Strain along [001] under uniaxial stress as a control on the volume per atom of Si3Ge2PbC2 (Cmm2)

The task is to find the strain along [001] under uniaxial stress at which the volume per atom of Si3Ge2PbC2 (Cmm2) reaches 17.38 Å³, within 0.01 Å³, using PBE calculations in CP2K. The available settings were limited to -3, -2, -1 and 0 %.

The search begins at 0 %, with a result of 17.47 Å³.

The value so far is too high. Since stretching a crystal usually gives it more volume, the next setting is -1 %, which gives 17.38 Å³.

With this value inside the tolerance, the search stops after two runs.